# The volume per atom of K2SnBr6 (P4/mnc) as a function of biaxial strain in the (001) plane

At which biaxial strain in the (001) plane does the volume per atom of K2SnBr6 (P4/mnc) come to 37.59 Å³, within 0.10 Å³? I answered this with MACE-MPA-0 calculations in MACE. The available settings are -2.4, -1.2, 0, +1.2 and +2.4 %. No runs are possible between or beyond these values.

I began with a run at 0 % and got 36.31 Å³.

The value so far is too low. Since stretching a crystal usually gives it more volume, I moved to +2.4 %, which gave 37.54 Å³. Since this lies within the tolerance, no further runs were needed. The search took two runs in total.